**Matching a target band gap within a set of crystals of space group I-42m**

Which of 11 crystals of space group I-42m has a band gap of 1.69 eV, to within 0.10 eV? To answer this, the band gap is calculated candidate by candidate with MS2, using GPAW. Before these calculations, the crystal structures had been relaxed with r2SCAN. For every candidate the mean atomic mass is known in advance, and it is given in the table below.

```
candidate	mean atomic mass (u)
Cu2HgSnSe4	95
Cu2AgPSe4	73
Si7Ge	34
SrTiAl2O6	29
SrHfAl2O6	42
SrZrAl2O6	33
SrAl2SnO6	36
ZnCu2GeTe4	97
Ag2HgSnSe4	106
ZnAg2PbS4	77
Cu2HgGeTe4	114
```

The choice of candidate follows a trend seen in earlier results for crystals of space group I-42m: where the mean atomic mass is higher, the band gap is mostly smaller. We begin with Si7Ge, and the calculation gives 0.97 eV. To raise the value toward the target, a crystal with a lower mean atomic mass is chosen next: SrTiAl2O6, at 29 u, which gives 1.73 eV. That agrees with the target of 1.69 eV closely enough, so this is the crystal in question, and the search stops.